An effective electron mass of 1.22 mₑ, within 0.04 mₑ, is sought among 9 crystals of three elements. Candidates are calculated one after another with PBE+D3(BJ) in CP2K 2026.2. Before the calculations, all structures were relaxed with PBEsol.

Earlier calculations give the band gap of each candidate. The table below lists them.

```
candidate  structure  band gap (eV)
CdSe2O5         C2/c            3.0
KAuO2           Cmcm            1.5
MgCO3           R-3c            5.0
Li5AsO         F-43m            0.4
SnSiO4            P2            2.2
Zn2HgSe3        Imm2            0.4
Al3InO6           R3            3.7
Sr2ZnN2       I4/mmm            0.8
RbLiSe2     P6_3/mmc            0.9
```

The search was guided by earlier results for crystals of three elements. In these, the effective electron mass is mostly larger where the band gap is larger.

The search starts with SnSiO4. The result is 0.47 mₑ. The result is too low. The next crystal, Al3InO6, has a larger band gap of 3.7 eV. It yields 0.36 mₑ. The result for Al3InO6 moved away from the target. This goes against the rule of thumb. The band gap is not all that counts. The search continues. With the value below the target, we moved to MgCO3, whose band gap of 5.0 eV is larger, and found 1.19 mₑ. This is the crystal that was looked for. No further crystals were checked.